### Selecting from crystals of space group P2_1 that contain germanium by transverse speed of sound

The question is which of 12 crystals of space group P2_1 that contain germanium has a transverse speed of sound of 1.33 km/s, within 0.10 km/s. The transverse speed of sound is calculated for one candidate at a time with SevenNet-0 in SevenNet. From earlier calculations, the mean nearest-neighbour distances of the candidates are as follows.

```
candidate  mean nearest-neighbour distance (Å)
SiGeN2O                                   1.71
Fe2SiGe                                   2.33
Re2SiGe                                   2.42
Mn2SiGe                                   2.34
SiGeO4                                    1.67
Mg2SiGeN4                                 1.87
Ru2SiGe                                   2.39
NiRuGe2                                   2.41
PdRuGe2                                   2.49
FeNiSiGe                                  2.35
Co2SiGe                                   2.34
HfGeO4                                    1.78
```

Earlier results for crystals of space group P2_1 that contain germanium show that those with a larger mean nearest-neighbour distance mostly have a lower transverse speed of sound, and this guides the choice.

For Fe2SiGe, the first candidate, the transverse speed of sound comes out as 2.56 km/s. This is too high, so a crystal with a larger mean nearest-neighbour distance is next: PdRuGe2, with 2.49 Å. It gives 1.35 km/s. Thus the crystal being looked for is found after two runs.